Calculations with optB86b-vdW in VASP 6.6.1 were run on 11 films that contain iron, one at a time, to find one whose net spin moment per atom reached 1.37 μB within 0.06 μB. Geometry: relaxed with PBEsol prior to the calculations recorded here.

Known from previous calculations, the density of states near the Fermi level of the candidates was as follows.

```
candidate        crystal structure                    film  DOS within 0.2 eV of the Fermi level (states/eV per atom)
FeCo2Ru(010)                     –  8 Å, Ru at the surface                                                       1.36
MnFeCo2(010)                     –  8 Å, Mn at the surface                                                       1.04
FeCo2NiB2(110)                Fmm2                   7.2 Å                                                       0.94
AlFeCo2(010)                     –  8 Å, Al at the surface                                                       0.96
FeCo(010)                     Cmmm                  16.0 Å                                                       0.99
Fe2B(101)                   I4/mcm                   6.4 Å                                                       0.87
MnAl2FeGe2(100)                  –  8 Å, Fe at the surface                                                       0.63
Mn2Fe2Co(110)                 C2/m                  11.1 Å                                                       1.48
FeNi(110)                   P4/mmm                   8.7 Å                                                       0.89
Fe3Ni(111)              Cu3Au type                   8.0 Å                                                       1.30
MnFeCoPt(110)                 P4mm                   8.0 Å                                                       0.90
```

Earlier results for films that contain iron showed that those with a higher density of states near the Fermi level mostly had a larger net spin moment per atom. This guided the choice of candidates.

1. The first crystal calculated was Fe3Ni(111), with a result of 2.09 μB.
2. Result too high. Moved to a lower density of states near the Fermi level with FeCo(010) (0.99 states/eV per atom): 2.16 μB.
3. Contrary to the guide, FeCo(010) gave a result further from the target, which showed that the density of states near the Fermi level was not all that counted. Search continued. Since the value was too high, the next candidate needed a lower density of states near the Fermi level. MnAl2FeGe2(100), at 0.63 states/eV per atom, was run and gave 0.65 μB.
4. Fitting a straight line to the last two results pointed to a density of states near the Fermi level of about 0.80 states/eV per atom. Next was Fe2B(101), with 0.87 states/eV per atom, the nearest available. Result: 1.34 μB.

That matched the target of 1.37 μB within the tolerance, and the search among crystals stopped here.